Our task is to find the biaxial strain in the (0001) plane that brings the volume per atom of C (P6_3/mmc) to 8.45 Å³, within 0.02 Å³. Each trial is a calculation with GFN1-xTB, run in tblite 0.8.0. The choice is restricted. Runs are possible at -1, -0.5, 0, +0.5 and +1 %, and not at values in between.

We start at 0 %. The result is 8.54 Å³. Here the result is too high. Since stretching a crystal usually gives it more volume, we can tell where to look rather than guess. The next run uses −0.5 %, and it yields 8.46 Å³. We are now within the tolerance, and the search is complete.